**Worked exercise: searching crystals that contain rhenium for a given mean nearest-neighbour distance**

The task is to find, among 8 crystals that contain rhenium, one whose mean nearest-neighbour distance is 2.07 Å to within 0.03 Å. Each candidate is calculated in turn with PBEsol in SIESTA. The table below lists the candidates with their mean atomic mass, which is already known.

| candidate | mean atomic mass (u) |
|---|---|
| NaAgRe2O8 (I-4) | 52.61 |
| ZrHfVRe3 (P6_3mc) | 146.55 |
| Re3MoO12 (Im-3m) | 52.91 |
| ReB2 (P6_3/mmc) | 69.28 |
| Re3SnC (Pm-3m) | 137.87 |
| Zn4CuRe3 (Im-3m) | 110.46 |
| PdReAs (P-62m) | 122.52 |
| ReMoO6 (P6/mmm) | 47.27 |

We can be guided by a trend seen before in crystals that contain rhenium: those with a higher mean atomic mass mostly have a larger mean nearest-neighbour distance. The first candidate is Zn4CuRe3, and its mean nearest-neighbour distance comes out as 2.59 Å. Since the value is too high, we look for a lower mean atomic mass. ReMoO6, at 47.27 u, gives 1.88 Å. The linear estimate from the last two results is a mean atomic mass of about 64.18 u. We take ReB2, whose mean atomic mass of 69.28 u is nearest, and obtain 1.96 Å. After three runs, the search ends without finding the crystal. The rule we followed and the values already computed point to a mean atomic mass somewhere between 69.28 u and 110.46 u. None of the remaining candidates lies in that window. Of all the results, that of ReB2 came closest, at 1.96 Å.